I sought the strain along [010] under uniaxial stress at which the density of TaCoRhRu (Pmmm) reaches 13.78 g/cm³ within 0.01 g/cm³, using PBEsol calculations in GPAW. Calculations can be carried out only at the following settings: -3, -1.5, 0, +1.5 and +3 %.

My first run used 0 % and gave a value of 13.66 g/cm³. It is known that stretching a crystal usually lowers its density. As my value so far was too low, I moved to -1.5 %, where the calculation gave 13.72 g/cm³. A linear estimate from the last two runs places the target near -3.0 %. I therefore ran at -3 %, the closest setting available, and obtained 13.78 g/cm³. With this value inside the tolerance, I stopped the search after three runs in total.